### Finding a crystal with a chosen Grüneisen parameter among crystals that contain tellurium

We look for a Grüneisen parameter of 1.95, within 0.05, among 11 crystals that contain tellurium. The candidates are calculated one after the other with PBEsol, run in VASP 6.6.1. We start from values found in earlier calculations. The following table gives the shear modulus for each candidate.

```
candidate   structure  shear modulus (GPa)
In2CuAgTe4        I-4                 17.2
RbInTe2        I4/mcm                 10.7
La2TeS         P4/mmm                 32.0
InBiTe2          R-3m                 22.8
Na5Li3Te4       P-43m                 10.4
SnTe              R3m                 30.7
Zn3Te2S         I-4m2                 26.4
Cd3HgTe4        P-4m2                 14.1
Zn2HgTeSe2       P3m1                 20.7
Pb3Te2S         P-3m1                 28.1
ZnHg3Te4        P-43m                 15.5
```

Earlier results for crystals that contain tellurium show that those with a higher shear modulus mostly have a larger Grüneisen parameter. We use this to guide the choice.

1. We start the search with Zn2HgTeSe2 and obtain 0.65.
2. Too low. To bring the value up, we move to a higher shear modulus. The next candidate is La2TeS with 32.0 GPa, and it gives 1.95.

That is close enough to 1.95, and the search ends with this crystal.